Find one of 14 crystals that contain molybdenum whose density is 3.502 g/cm³, within 0.500 g/cm³. You compute the candidates one after another using PBEsol in VASP. The table gives the mean atomic mass, already known, for every candidate.

\begin{tabular}{lr}
\hline
candidate & mean atomic mass (u) \\
\hline
Mg2MoC2F (P-6m2) & 31.3 \\
Ta2WMo2 (C2/m) & 147.5 \\
TaCo6Mo (P4/mmm) & 78.8 \\
Zr2Ti3MoN6 (Cm) & 42.2 \\
Al7Mo (Pm-3) & 35.6 \\
NbMoN2 (Pmm2) & 54.2 \\
TaCo3Ru3Mo (P-4m2) & 94.6 \\
W7Mo (P-4m2) & 172.9 \\
NbMo2B6 (R-3m) & 38.9 \\
Ti2Mo3 (C2/m) & 76.7 \\
ReMoO6 (Pmm2) & 47.3 \\
MoSiC2 (P6\_3mc) & 37.0 \\
SrMoS4 (I4\_1/a) & 52.0 \\
MoSeO4 (Cmmm) & 39.8 \\
\hline
\end{tabular}

The choice follows a trend from earlier results for crystals that contain molybdenum. Where the mean atomic mass is higher, the density is mostly higher as well.

The first candidate is W7Mo, and its density comes out as 18.026 g/cm³. The result lies above the target. You move to a lower mean atomic mass and pick Al7Mo (35.6 u), which yields 3.750 g/cm³. That matches the target of 3.502 g/cm³, and the search ends after two runs.